Using PBE in FLEUR, we searched among 12 crystals that contain zinc for one whose band gap is 1.122 eV, allowing a deviation of 0.200 eV, and calculated the candidates one by one. Before these calculations, the crystal structures had been relaxed with PBEsol. For each candidate we already had the mean atomic mass, as shown in the following table.

```
candidate           mean atomic mass (u)
Mg2ZnO3 (Immm)                      27.0
Zn2PI (P3m1)                        72.2
ZnAu3 (Cu3Au type)                 164.1
Mg2ZnCdTe4 (P3m1)                   92.1
ZnCd2TeSe2 (Immm)                   96.0
Zn2SnO4 (spinel)                    44.8
ScZnAu (Cmcm)                      102.4
ZnSiAs2 (I-42d)                     60.8
K2MgZnF6 (Fm-3m)                    28.2
ZnAl2O4 (spinel)                    26.2
Mg2ZnCuO4 (Pmmm)                    30.2
Zn3BeS4 (P3m1)                      41.7
```

Since earlier work on crystals that contain zinc found that a higher mean atomic mass usually accompanies a smaller band gap, the candidates were chosen with this in mind.

For ZnCd2TeSe2, the first candidate, the band gap turned out to be 0.000 eV.

As that fell short of the target, Zn2PI followed, a crystal with a lower mean atomic mass (72.2 u), and it gave 0.856 eV.

A straight line through the last two results puts the target at a mean atomic mass of about 64.8 u. Of the remaining candidates, ZnSiAs2 comes nearest with 60.8 u, and it gave 1.129 eV.

This is the crystal that was sought, so the search ended here after three runs.